Out of 9 crystals that contain sulfur, we wanted the one whose minimum direct gap is 2.52 eV, give or take 0.10 eV. Each candidate was calculated in turn with HSE06, using VASP. The structures were not relaxed with the same method. That step had been done with PBEsol beforehand.

The mean atomic mass of every candidate was known beforehand. Here it is:

| candidate | structure | mean atomic mass (u) |
|---|---|---|
| Mg3ZnSe2S2 | P3m1 | 45.04 |
| Nb2S5 | C2/m | 49.44 |
| Pb3SeS2 | P2/m | 127.45 |
| Hg5PbS6 | P3m1 | 116.88 |
| ScInSeS | R3m | 67.70 |
| Hg7Se2S5 | I-4m2 | 123.03 |
| TiP2S6 | Fdd2 | 33.58 |
| CsInP2S6 | Imm2 | 50.20 |
| ZnBe3Se2S2 | P3m1 | 39.31 |

The choice is guided by earlier results for crystals that contain sulfur: in those, a higher mean atomic mass mostly came with a smaller minimum direct gap.

The first candidate is Nb2S5, and its minimum direct gap comes out at 0.92 eV. The value is too low. Going to a lower mean atomic mass leads to TiP2S6 at 33.58 u, which gives 2.46 eV. This crystal is the answer, since its result is within the tolerance of the target.